Identifying a crystal of specified mean nearest-neighbour distance among crystals that contain germanium

Among 17 crystals that contain germanium, one with a mean nearest-neighbour distance within 0.0400 Å of 2.3751 Å is sought. Calculations are performed with PET-OMAD-S in UPET for a single candidate at a time. The mean atomic mass of each candidate is already known and is listed below.

\begin{tabular}{lrr}
\hline
candidate & structure & mean atomic mass (u) \\
\hline
GeSe & rock salt & 75.8 \\
LiNbGeO5 & Pnma & 31.6 \\
Ge2Sb2Se5 & Cm & 87.1 \\
Si2Ge3Sn & Pmn2\_1 & 65.5 \\
Si5GeN8 & I-4 & 23.2 \\
SiGe2Pb3 & P3m1 & 132.5 \\
ScTaGe2Pb2 & C2 & 130.9 \\
Si3GeSnC3 & R3m & 39.0 \\
Ge2TeS & Pm & 76.2 \\
HfSi5Ge5C & Cm & 57.8 \\
Mg2Ge & P4/nmm & 40.4 \\
ZnGeN2 & Pna2\_1 & 41.5 \\
Si2GeN4 & spinel & 26.4 \\
Ge3SnTe4 & R3m & 105.9 \\
Ge5C & I-4m2 & 62.5 \\
Si6Ge5Sn & Cm & 54.2 \\
Ge3C2 & Cm & 48.4 \\
\hline
\end{tabular}

For crystals that contain germanium, earlier results indicate that the mean nearest-neighbour distance is mostly larger where the mean atomic mass is higher. This trend is used to choose the next candidate.

The search begins with Si5GeN8, which gives 1.7504 Å. Since the result is too low, the search moves to a higher mean atomic mass. The candidate GeSe, whose mean atomic mass is 75.8 u, gives 2.7806 Å. A linear estimate from the last two results places the target near a mean atomic mass of 55.1 u. The nearest remaining candidate is Si6Ge5Sn, with 54.2 u, which yields 2.3884 Å. The search among the crystals is therefore complete, with this crystal meeting the target of 2.3751 Å.